We want the Fermi velocity of AlFe (CsCl type) to be 2.976 ×10⁵ m/s, give or take 0.007 ×10⁵ m/s. The setting we change is the biaxial strain in the (001) plane. Each run is a PBEsol calculation in FLEUR. Before these calculations, the structures had been relaxed with PBE. The calculations can be done at -0.8, 0, +0.8 and +1.6 %. No other settings are available.

At -0.8 %, the first run gives 3.112 ×10⁵ m/s. The first run sat at one end of the settings, and the value was too high. There is nowhere to go but the other way. So the next run uses +0.8 %, which gives 3.052 ×10⁵ m/s. The last step helped but did not reach the target. We go further, to +1.6 %. It gives 2.981 ×10⁵ m/s. The search ends here, after three runs, since this result meets the target within the tolerance.